Finding the biaxial strain in its plane at which ZrSeS (single layer) reaches a given effective electron mass

I looked for the biaxial strain in its plane at which the effective electron mass of ZrSeS (single layer) comes to 0.60 mₑ, within 0.01 mₑ, using r2SCAN in GPAW. Settings other than -1.5, 0, +1.5 and +3 % cannot be run.

I started at 0 %, which gives 0.48 mₑ. The value lies below the target. To learn which way to go, a second run was made at -1.5 %, giving 0.43 mₑ. A straight line through the last two runs reaches the target at about +3.6 %. The nearest available setting is +3 %, which gives 0.60 mₑ. That is within the tolerance of the target, so the search ends here.